The task here is to find the biaxial strain in the (0001) plane at which the in-plane stress of Sc2Al3In2N7 (R3m) comes to −6.29 GPa, within 1.00 GPa. We answer it by calculation with SevenNet-0 in SevenNet. For this question the available settings are -3, -1.5, +1.5 and +3 %, and the answer must be drawn from among them.

Starting at +3 %, we find 10.90 GPa. The value so far is too high. Since more stretching needs more tensile stress, the next setting lies on the side that corrects this, and it is +1.5 %. It gives 5.72 GPa. A linear estimate from the last two runs places the target near −2.0 %. We take the nearest available setting, −1.5 %, and obtain −6.51 GPa. With this result inside the tolerance, the search is complete. It took three runs.

It is useful to see the whole sequence at once, and the table below gives each run in the order in which it was made.

```
strain (%),in-plane stress (GPa)
3,10.90
1.5,5.72
-1.5,-6.51
```